## Tuning the volume per atom of ZrCl4 (P2/c) by biaxial strain in the (010) plane

The aim is to find the biaxial strain in the (010) plane that gives ZrCl4 (P2/c) a volume per atom of 26.877 Å³, to within 0.080 Å³. Runs with PBE+D3(BJ) in GPAW settle the question. Runs are available only at the following settings: -2.4, -1.2, 0, +1.2 and +2.4 %.

A first run at 0 % yields 27.240 Å³. The value so far is too high. Since stretching a crystal usually gives it more volume, the next setting to try is −2.4 %, and it gives 26.474 Å³. From a straight line through the two latest results, the target should be reached at roughly −1.1 %. At −1.2 %, the nearest setting available, the result is 26.843 Å³. This is close enough to 26.877 Å³, so no further runs are needed.